You wanted to know what biaxial strain in the (0001) plane brings the density of MgWN2 (P6_3/mmc) to 10.00 g/cm³, give or take 0.03 g/cm³. I ran PBEsol calculations in VASP to find out. Bear in mind that the only settings available for runs are -1, 0, +1 and +2 %.

Starting at 0 %, I obtained 10.17 g/cm³.

Because stretching a crystal usually lowers its density, a value that is too high tells you which side of the range to search. I therefore went to +1 % and got 10.00 g/cm³.

That falls within the tolerance, so no further runs were needed.